I looked for the biaxial strain in the (0001) plane that brings the density of HfSe2 (CdI2 type) to 7.557 g/cm³, within 0.009 g/cm³, using PET-OMat-S+D3(BJ) in UPET 0.3.1. Only -0.5, 0, +0.5 and +1 % are available as settings for the runs, so intermediate values can't be checked directly.

Starting at -0.5 %, the result is 7.732 g/cm³. As the value is too high and stretching a crystal usually lowers its density, the search shifts to 0 %. That run gave 7.674 g/cm³. Drawing a straight line through the last two results puts the target at roughly +1.01 %. The closest available setting, +1 %, gives 7.557 g/cm³. That's within the tolerance, so the search is done.